### Screening crystals of space group R-3m for a target value of the density

From 10 crystals of space group R-3m, a crystal is to be identified whose density is 12.34 g/cm³, within 0.20 g/cm³. The density is obtained one candidate at a time from PBE calculations in VASP. The candidates are listed below together with their known mean atomic mass.

```
candidate    mean atomic mass (u)
Lu3Sc2N5                     68.5
Al2AsP                       40.0
Nb2AlC                       56.2
Mg2AsCl                      39.7
AgAuHg6                     188.5
LiY3Hg2Pd2                  111.0
Ge3Sn2                       91.1
NaInH4                       23.6
Cs4NbInBr12                  94.3
Zr2Nb2WC5                    61.2
```

Earlier results for crystals of space group R-3m show that those with a higher mean atomic mass mostly have a higher density. This guides the choice of candidates. Starting with Ge3Sn2, the calculated density is 5.25 g/cm³. Since the value is too low, a candidate with a higher mean atomic mass is chosen, namely AgAuHg6 (188.5 u). The calculation gives 12.20 g/cm³. The result matches the target of 12.34 g/cm³ within the tolerance, so this crystal is the one looked for, found after two runs.